Finding the strain along [001] under uniaxial stress that gives Al3As2P (I-4m2) a target mean nearest-neighbour distance

The aim is to find the strain along [001] under uniaxial stress that brings the mean nearest-neighbour distance of Al3As2P (I-4m2) to 2.4260 Å, within 0.0006 Å. Each run is an SCAN calculation in GPAW. For reference, the available settings are 0, +1.2, +2.4 and +3.6 %, and no others.

At 0 %, the first calculation yields 2.4185 Å. It is known that stretching a crystal usually moves its atoms apart. With the current value too low, the next setting to try is +1.2 %, which yields 2.4221 Å. From the last two runs, a linear estimate gives roughly +2.5 %. The next run is at +2.4 %, the nearest available setting, with a result of 2.4259 Å. This falls within the tolerance, so the search is complete.